**Which of the crystals that contain carbon has the wanted basal-plane Drude plasma energy**

The aim is to find, among 8 crystals that contain carbon, one whose basal-plane Drude plasma energy is 5.565 eV within 0.200 eV. Candidates are done one at a time, with LDA in SIESTA. The geometries come from an earlier relaxation with PBEsol.

The candidates and their Fermi velocities from earlier calculations are listed in the table.

```
candidate  structure  mean Fermi velocity (×10⁵ m/s)
TiWC            P3m1                           2.202
MoSiC2         P-4m2                           3.974
NbSiC2         P-4m2                           3.540
TaSiC2          R-3m                           6.658
NbSiC2           R3m                           3.456
HfWC            P3m1                           2.248
TaSiC2         P-4m2                           4.131
WSiC2            R3m                           3.469
```

The candidates are crystals that contain carbon. In earlier results for such crystals, a higher Fermi velocity mostly went with a higher basal-plane Drude plasma energy. This rule guides the search.

TaSiC2 (P-4m2) goes first and gives 5.062 eV. The value is too low. So the next pick is TaSiC2 (R-3m), whose Fermi velocity is higher, at 6.658 ×10⁵ m/s. It gives 5.507 eV. This is the crystal sought. The search took two runs.